To find the strain along [001] under uniaxial stress at which Au2PdPt (P2/m) attains a mean nearest-neighbour distance of 2.8578 Å, within 0.0005 Å, we performed a series of PBE calculations with VASP 6.6.1. Since runs are possible only at 0, +0.5, +1 and +1.5 %, the answer is restricted to these values.

We began at 0 %, where the calculation yields 2.8593 Å. With the first run at the edge of the range giving too high a value, the search could continue in one direction only, and the run at +0.5 % then gave 2.8578 Å. This value lies within the tolerance, so the search was complete after two runs.